WC calculations in Quantum ESPRESSO 7.5, done one candidate at a time, are used to find which of 8 crystals of space group Immm has a density of states near the Fermi level within 0.01 states/eV per atom of 0.33 states/eV per atom. The structures were not relaxed with the method used for these calculations. They come from an earlier relaxation with PBE. Each candidate is listed with its mean atomic mass, which is known beforehand.

| candidate | mean atomic mass (u) |
|---|---|
| Ta2CrN3 | 76.0 |
| Ta3Mo2C5 | 79.5 |
| Al2Sn | 57.6 |
| Fe2MoB4 | 35.8 |
| TiTaSi2 | 71.2 |
| Nb2CrN3 | 46.6 |
| Ta2NbC3 | 81.8 |
| TaNb2C3 | 67.1 |

Earlier results for crystals of space group Immm show that those with a higher mean atomic mass mostly have a lower density of states near the Fermi level, and we use this to guide the choice. The search begins with Ta3Mo2C5, for which the density of states near the Fermi level is 0.45 states/eV per atom. The value is too high. Ta2NbC3, whose mean atomic mass is higher at 81.8 u, comes next and gives 0.32 states/eV per atom. This crystal therefore meets the target of 0.33 states/eV per atom, and the search is complete.